Finding the biaxial strain in the (001) plane that gives LaTaPb2O6 (C2/m) the wanted in-plane stress

For LaTaPb2O6 (C2/m), I look for the biaxial strain in the (001) plane that brings the in-plane stress to -4.115 GPa, with a tolerance of 0.400 GPa. Each run is an r2SCAN calculation in VASP 6.6.1. I can only run the calculation at the following settings: -2.4, -1.2, +1.2 and +2.4 %.

I start with a run at -1.2 % and obtain -2.002 GPa. My result is too high at this point. Since more stretching needs more tensile stress, the next setting should be -2.4 %. It gives -4.211 GPa.

With this I have reached -4.115 GPa within the tolerance, after two runs in all. Between the runs, an interpolation places exactly -4.115 GPa at roughly -2.35 %.